Which of 10 crystals of space group Amm2 has an effective electron mass of 0.158 mₑ, within 0.030 mₑ? We calculate the effective electron mass one candidate at a time with r2SCAN in GPAW 26.7.0. Below, each candidate is given with its minimum direct gap from prior calculations.

```
candidate   minimum direct gap (eV)
SnPbO3                         3.04
BaCaTi2O6                      2.81
SnP2H5CI3                      1.61
Ba3SrHf2O8                     4.13
Zn3CdO4                        0.73
SrCa3Zn2N4                     1.20
Zr3HfO8                        4.79
MgCd3O4                        0.70
Ga3AlAs4                       1.19
BaHf2PbO6                      4.40
```

Guided by earlier results for crystals of space group Amm2, in which the effective electron mass is mostly larger where the minimum direct gap is larger, the search proceeds accordingly.

1. The first candidate is BaCaTi2O6, with an effective electron mass of 0.719 mₑ.
2. This is too high, so a crystal with a smaller minimum direct gap follows: MgCd3O4, with 0.70 eV. It gives 0.185 mₑ.

The search concludes with this crystal, which matches the target.